### Setting the refractive index of BAs (wurtzite) through the share of As replaced by N

The target is a refractive index of 2.611 for BAs (wurtzite), with a tolerance of 0.100. The share of As replaced by N is varied between runs, each calculated with PBEsol in the unnamed plane-wave code. At settings other than 33.3, 50, 83.3 and 100 %, no runs could be done.

A first run is made at 50 %. It gives 2.907.

As the value is too high and its dependence on the setting is not yet known, a second calculation is performed at 33.3 %. It yields 3.063.

A linear estimate from the last two results places the target near 82 %. The run is made at 83.3 %, the closest available setting, and yields 2.424.

Between the adjacent settings 50 % and 83.3 % the result passes the target of 2.611 without either value lying within the tolerance. The nearest result is that of 83.3 %, 2.424. Interpolating linearly, the target would be reached at about 70 %.